This search looks among 10 crystals of three elements for a formation energy of -2.724 eV/atom, within 0.080 eV/atom, calculating one candidate at a time with PBE+U in VASP 6.6.1.

Each candidate's mean atomic mass is known beforehand and shown in the table below.

| candidate | structure | mean atomic mass (u) |
|---|---|---|
| Mn3Rh2O8 | Cmce | 38.4 |
| Cr2ReO6 | P4_2/mnm | 42.9 |
| Eu3ZnCo3 | Cmcm | 99.7 |
| Gd4Dy6Si17 | Imm2 | 77.1 |
| Fe2SiO4 | Pnma | 29.1 |
| GdNi9As5 | P6_3/mmc | 70.7 |
| EuPt2Se3 | P4_12_12 | 129.8 |
| Gd4TbTl3 | I4/mcm | 175.1 |
| Li2CoF5 | C2/c | 21.0 |
| Cs2Co3O4 | C2/c | 56.3 |

Among crystals of three elements, a higher mean atomic mass has mostly gone with a higher formation energy in earlier results. The search uses this as a guide.

Cr2ReO6 is the first candidate. Its formation energy is -2.206 eV/atom. Li2CoF5 follows, as its mean atomic mass of 21.0 u is lower and the last result was too high. The result is -2.727 eV/atom. The search is complete, since this crystal's result is within the tolerance.